Finding the biaxial strain in the (0001) plane that gives GaIn3Se4 (P3m1) a set minimum direct gap

For GaIn3Se4 (P3m1), we search for the biaxial strain in the (0001) plane that brings the minimum direct gap to 0.637 eV. A result within 0.020 eV counts as a match. The method is GLLB-SC, and the program is GPAW 26.7.0. The structures used here come from an earlier relaxation with rev-vdW-DF2. The runs are limited to -0.5, 0, +0.5 and +1 %.

We start at 0 %. The result is 0.867 eV. This is above the target. We cannot yet tell which way to move. A second run at +0.5 % gives 0.747 eV.

A linear estimate from the last two runs gives about +0.96 %. The closest setting we have is +1 %. The run there gives 0.628 eV. This result is within the tolerance. The search took three runs in total.